Which of 16 crystals that contain vanadium comes to a formation energy of −0.808 eV/atom, within 0.090 eV/atom, was determined through successive PBE calculations in VASP, one candidate per run. The mean nearest-neighbour distance of each candidate is known from earlier calculations and is listed in the following table.

```
candidate  structure  mean nearest-neighbour distance (Å)
ZrVW            Imma                                 2.80
V2S5            Pmmn                                 2.14
TaNbVC3         Imm2                                 2.17
V2Se5           Cmmm                                 2.40
HfV2WSi4          Pm                                 2.51
VSnPbC          P3m1                                 2.24
VPO4            Cmcm                                 1.61
VIr3O8          Cmmm                                 1.95
VO2         P4_2/mnm                                 1.93
Ta2Nb2VC5       Imm2                                 2.19
ZrV3Si4         Pmm2                                 2.53
VMoSe4          Cmmm                                 2.48
V6AuSi          Pm-3                                 2.41
TaVP2           Pmm2                                 2.45
VCr2N3           R32                                 2.03
CeVO4       I4_1/amd                                 1.85
```

Among crystals that contain vanadium, a larger mean nearest-neighbour distance has in earlier results mostly gone with a higher formation energy, which served as a guide in choosing the next candidate.

The first candidate is VMoSe4, whose formation energy comes out as −0.384 eV/atom.

This is too high, so a crystal with a smaller mean nearest-neighbour distance is taken next: V2Se5, with a mean nearest-neighbour distance of 2.40 Å. It gives −0.291 eV/atom.

The outcome for V2Se5 runs counter to the expected trend, so the mean nearest-neighbour distance cannot be the sole guide. As the value is above the target, VSnPbC is chosen next for its smaller mean nearest-neighbour distance of 2.24 Å, and it gives 0.748 eV/atom.

Against the general tendency, VSnPbC lies further from the target, indicating that other factors besides the mean nearest-neighbour distance play a part. Since the value exceeds the target, the next candidate is CeVO4, whose mean nearest-neighbour distance is smaller at 1.85 Å. Its result is −3.010 eV/atom.

According to a linear estimate, the target corresponds to a mean nearest-neighbour distance of about 2.08 Å. The candidate closest to this among those left is VCr2N3 (2.03 Å), with a result of −0.751 eV/atom.

The target is reached by VCr2N3, whose value is −0.751 eV/atom.